Among 11 crystals with the rock-salt structure, which one reaches an effective hole mass of 0.6 mₑ, to within 0.1 mₑ? Candidates are calculated one by one with SCAN in GPAW.

The following table shows the band gap of the candidates, as obtained in earlier calculations.

| candidate | band gap (eV) |
|---|---|
| KCl | 5.9 |
| SrS | 2.9 |
| InF | 1.1 |
| MgS | 3.5 |
| PbS | 0.6 |
| PbSe | 0.5 |
| BaTe | 1.9 |
| NaBr | 5.0 |
| MgSe | 2.5 |
| CsF | 6.0 |
| PbTe | 0.9 |

Earlier results for crystals with the rock-salt structure show that those with a larger band gap mostly have a larger effective hole mass. This guides the choice of the next candidate.

1. The calculation for KCl, the first candidate, gives 1.7 mₑ.
2. That is too high, so the next candidate should have a smaller band gap: MgSe, with 2.5 eV. It gives 0.4 mₑ.
3. A linear estimate from the last two results gives a band gap of about 3.0 eV. The closest remaining candidate is SrS (2.9 eV). Its result is 0.6 mₑ.

With this, the crystal that meets the target of 0.6 mₑ is found, and the search ends.